The aim here is to find the pressure at which W2SeS3 (P3m1) has a volume per atom of 17.405 Å³, to within 0.090 Å³, using LDA in GPAW. We can run calculations at 0, 1.5, 3 and 4.5 GPa, and at no other settings.

At 0 GPa, the starting point, the result is 17.629 Å³. So far the value is too high. Since pressure lowers the volume per atom, the next run moves to the side that this points to, with 1.5 GPa, and gives 17.159 Å³. The search ends without a setting that meets the tolerance. The target of 17.405 Å³ lies between the results for 0 GPa and 1.5 GPa, two neighbouring settings, but neither is close enough. The nearer of the two is 0 GPa, with 17.629 Å³, and a straight line between the two results reaches the target at about 0.7 GPa.